Here we search for the biaxial strain in its plane that gives LaLuGeI2 (single layer) a band gap of 0.508 eV, to within 0.020 eV. The calculations are done with HSE06@PBE, using GPAW 26.7.0. These calculations did not relax the structures themselves. The structures had already been relaxed with PBEsol. It helps to know from the start that runs are possible only at -1.2, 0, +1.2 and +2.4 % and at no setting in between.

Our first calculation is at 0 %, and the result is 0.641 eV. The result is higher than we want, but one run cannot tell us the direction to take. We therefore make a second run at +2.4 %, which gives 0.856 eV. If we draw a straight line through the last two results, it meets the target at roughly −1.5 %. We take the closest available setting, −1.2 %, and get 0.514 eV. This is close enough to the target of 0.508 eV, so the search ends after three runs.